A survey of crystals that contain hafnium for a target effective electron mass

The question is which of 13 crystals that contain hafnium has an effective electron mass of 0.99 mₑ, to within 0.03 mₑ. The effective electron mass is calculated for one candidate at a time with VASP at the LDA level.

From earlier work, the band gap is available for each of the candidates, and is collected in the following table.

```
candidate      structure  band gap (eV)
BaSrHf2O6            R3m            3.6
Sr2HfTiO6           P4mm            2.5
HfTiSn2O6          Fm-3m            1.7
HfSi4GeN8            R3m            1.5
HfSnPb2O6         P4/mmm            2.4
HfNF        half-Heusler            3.8
HfSiO4             I-4m2            4.0
Hf3Ge3N8              Pm            1.5
HfCdN2              P3m1            1.3
ZrHfPb2O6           Pmm2            2.1
ZrHfSiGeO8           P-1            1.4
Hf2SnPbO6           Amm2            2.2
Ba4HfSnO8           C2/m            3.3
```

Which candidate to try is decided with reference to crystals that contain hafnium, for which earlier work shows that a larger band gap is mostly accompanied by a larger effective electron mass.

The calculation for HfTiSn2O6, the first candidate, yields 0.24 mₑ. This is too low, so a crystal with a larger band gap is taken next: HfNF, whose band gap is 3.8 eV. It gives 0.98 mₑ. This is the crystal that was looked for, and no further candidates need be examined.